Mean nearest-neighbour distance of TlCl (rock salt) as a function of strain along [001] under uniaxial stress

At which strain along [001] under uniaxial stress does the mean nearest-neighbour distance of TlCl (rock salt) come to 3.2511 Å, within 0.0007 Å? The question is addressed by calculations with PBE, carried out in Quantum ESPRESSO. Runs can be carried out at 0, +0.75, +1.5 and +2.25 %, and at no other settings.

Starting at +0.75 %, the calculation returns 3.2559 Å.

Because the value exceeds the target and one run gives no direction, the next calculation is made at +2.25 %, with the result 3.2471 Å.

Drawing a straight line through the two most recent results puts the target near +1.57 %. The closest setting that can be used, +1.5 %, yields 3.2514 Å.

That value is acceptable, and the search is complete.